**Search among crystals that contain niobium for a target volume per atom**

Among 9 crystals that contain niobium, the search looks for a volume per atom of 15.973 Å³, allowing 0.300 Å³. Each candidate is calculated separately with r2SCAN in GPAW.

The candidates and their known mean atomic masses:

```
candidate    structure  mean atomic mass (u)
NbMo2B6           R-3m                  38.9
Ta2NbGe6          C222                  99.0
Ti3NbSi2Ge2       Pmmm                  54.7
NbN            WC type                  53.5
Nb4As3P             C2                  78.4
Hf3NbO8           Amm2                  63.0
NbO2              C2/m                  41.6
Ti4Nb2CN         P-3m1                  50.4
YNb5VSn6          Cmm2                 101.3
```

Earlier results for crystals that contain niobium show that those with a higher mean atomic mass mostly have a larger volume per atom. This guides the choice of candidates.

Run 1: NbO2, with a volume per atom of 13.430 Å³. The result falls short of the target. Next comes Ti3NbSi2Ge2, whose mean atomic mass is higher at 54.7 u. Result: 15.566 Å³. Below target, so the next candidate is Hf3NbO8, with a higher mean atomic mass of 63.0 u. It gives 10.945 Å³. Contrary to the rule of thumb, Hf3NbO8 lies further from the target. Factors other than the mean atomic mass play a part. The search goes on. Since the value is below the target, the search moves to a higher mean atomic mass. Ta2NbGe6, at 99.0 u, yields 16.055 Å³. The target is met by Ta2NbGe6, at 16.055 Å³, after four runs.